### MgZnO2 (R3m): thickness of a film with (11-20) faces needed for a given electron affinity

Target: an electron affinity of 3.399 eV (within 0.020 eV) for MgZnO2 (R3m). The thickness of a film with (11-20) faces is varied and each setting is calculated with PBEsol in SIESTA 5.4.2. Before these calculations, all structures had been relaxed with PBE. The entries for this crystal cover 4.9, 6.5, 8.2 and 9.8 Å and no other settings.

First run: 4.9 Å, giving 3.061 eV. Because the first run, at the end of the range, gave too low a value, all remaining candidates lie on one side. The next is 8.2 Å, with a result of 3.334 eV. Continuing in the same direction, the run at 9.8 Å gives 3.411 eV. The result lies within the tolerance, and the search stops here.